Using MACE-MPA-0 in MACE, we calculate the density of 14 crystals of space group R-3m one at a time until one reaches 11.5 g/cm³, within 0.3 g/cm³. The mean atomic mass is known for all candidates. The table collects it.

```
candidate   mean atomic mass (u)
Ca3In3CdPb                  98.0
V5CN4                       32.3
GaP                         50.3
CoNi2IrSi8                  49.4
CaAg4Sb2                   102.2
Li3In2                      50.1
Pd                         106.4
Al3Cu                       36.1
La2AgAu4Pb                 172.6
GaAs                        72.3
GaSb                        95.7
Cu5Ge2                      66.1
Au3Pt2                     196.2
YAlN2                       36.0
```

Earlier results on crystals of space group R-3m point to a trend: where the mean atomic mass is higher, the density is mostly higher. This trend guides the choice. The first candidate is GaP. It gives 4.0 g/cm³. Too low. A higher mean atomic mass should help, so we try La2AgAu4Pb (172.6 u) and get 11.9 g/cm³. That is too high, so we turn to a crystal with a lower mean atomic mass: Pd, with 106.4 u. It gives 11.3 g/cm³. The result lies within the tolerance of the target, which makes this the crystal we seek.